Setting the mean nearest-neighbour distance of CuAuSn2 (P-3m1) by adjustment of biaxial strain in the (10-10) plane

The task is to determine the biaxial strain in the (10-10) plane at which the mean nearest-neighbour distance of CuAuSn2 (P-3m1) reaches 2.70 Å, within 0.01 Å. This is addressed by calculations with PBEsol in VASP 6.6.1. Only the following settings can be evaluated: -1.5, 0, +1.5 and +3 %.

A first calculation at 0 % yields 2.67 Å.

At this stage the result is too low. It is known that stretching a crystal usually moves its atoms apart. The search therefore moves to +3 %, where the value is 2.70 Å.

The result is close enough to the target, and the search stops after two runs.